The aim is to find the pressure that brings the volume per atom of Ga3AlAs4 (P-43m) to 22.17 Å³, within 0.08 Å³. We answer this with PBEsol in ABINIT. The available settings are limited to 0, 2, 4 and 6 GPa.

At 0 GPa, the first calculation yields 22.73 Å³.
We know that pressure lowers the volume per atom. As the present value is too high, the search continues with 4 GPa and obtains 21.62 Å³.
From a straight line through the two most recent runs, the target lies at roughly 2.0 GPa. At 2 GPa, the closest available setting, we find 22.13 Å³.
The search therefore ends after three runs, since the result falls within the tolerance.